Finding the share of Si replaced by Ge that gives Si (diamond) a desired density

Suppose we need the density of Si (diamond) to be 5.1 g/cm³, within 0.1 g/cm³. Calculations with PBE in VASP tell us which share of Si replaced by Ge achieves this. Calculations are available only at the following settings: 0, 12.5, 50, 75 and 100 %.

A first calculation at 12.5 % yields 2.7 g/cm³. This is too low, and from one run alone we cannot tell which way to go. A second run at 75 % gives 4.5 g/cm³. Following a straight line through the previous two results leads to about 96 %, so the next run is at 100 %. It gives 5.1 g/cm³. This is within the tolerance, so the search ends here after three runs.